At which strain along [0001] under uniaxial stress does the volume per atom of NaLiB2C2 (P-6m2) reach 8.542 Å³, to within 0.020 Å³? Calculations with r2SCAN in VASP are used to find out. A run may be requested at 0, +1, +2 and +3 %, but not at any other setting.

Starting at +2 %, we obtain 8.668 Å³. As things stand the result is too high. We know that stretching a crystal usually gives it more volume, and this points towards 0 %. That setting gives 8.498 Å³. The results at 0 % and +2 % bracket the target. The next run is therefore at +1 %, between them, and yields 8.584 Å³. Since 0 % and +1 % are adjacent settings whose results lie on opposite sides of 8.542 Å³, and neither is close enough, no setting satisfies the tolerance. The best available is +1 %, which gives 8.584 Å³. Linear interpolation suggests the target would lie at about +0.5 %.